The runs below search 12 point defects in crystals that contain molybdenum for one with a change in volume per atom of −2.66 %, within 0.20 %. Candidates are taken in turn, and each is calculated with PBE+D3(BJ) in VASP. The table below shows the distance to the site's neighbours of every candidate, as known from earlier calculations.

```
candidate,crystal structure,defect,mean distance to neighbours (Å)
TaMoSeS3,P3m1,"Nb-doped, cell of 24 atoms",2.4584
TiMoSeS3,P3m1,"Fe-doped, cell of 24 atoms",2.3064
WMo2SeS5,P3m1,"V-doped, cell of 36 atoms",2.3558
MoSe2,P6_3/mmc,"25% P, −3% biaxial strain in the (0001) plane",2.4196
ZrMoTeS3,P3m1,16.7% I,2.8153
TaWMo2Se8,P-6m2,25% Sb,2.7721
W3MoSe2S6,Pm,"P-doped, cell of 24 atoms",2.4234
MoTeSe,P6_3mc,"S-doped, cell of 24 atoms",2.4148
TaReMo2S8,Imm2,6.25% Sb,2.7679
WMo3Se2S6,P3m1,"Bi-doped, cell of 36 atoms",2.8986
WMoSeS3,Pm,"P-doped, cell of 24 atoms",2.4071
ReMo3S8,Pmm2,"Fe-doped, cell of 24 atoms",2.3318
```

Since earlier results for point defects in crystals that contain molybdenum show that those with a larger distance to the site's neighbours mostly also have a larger change in volume per atom, the distance to the site's neighbours served as a guide in choosing the next candidate. The search starts with S-doped MoTeSe, whose change in volume per atom comes out at −0.78 %. That result is too high, so the next candidate is a crystal with a smaller distance to the site's neighbours: Fe-doped TiMoSeS3, whose distance to the site's neighbours is 2.3064 Å. It gives −2.77 %. This crystal is therefore the one the search was looking for, found after two runs.